So for Zn4SeS3 (P3m1), we're looking for the strain along [0001] under uniaxial stress where the minimum direct gap comes out at 1.786 eV, within 0.010 eV. The runs are PBE, done in PySCF. Structures first, then these numbers. The structures were relaxed with LDA. The choices are -1, 0, +1 and +2 %. Those are the only settings we can run.

Let's begin at -1 %. We get 1.891 eV. The first run used the extreme setting. Its value came out too high. That leaves one direction. We try +1 % and get 1.758 eV. Between -1 % and +1 % the value crosses the target. So 0 % is next. It comes out at 1.827 eV. No setting hits the target. 1.786 eV falls between the results of 0 % and +1 %, which are neighbours. Both miss the tolerance. +1 % comes closest, at 1.758 eV. Drawing a line between them, we would hit the target near +0.6 %.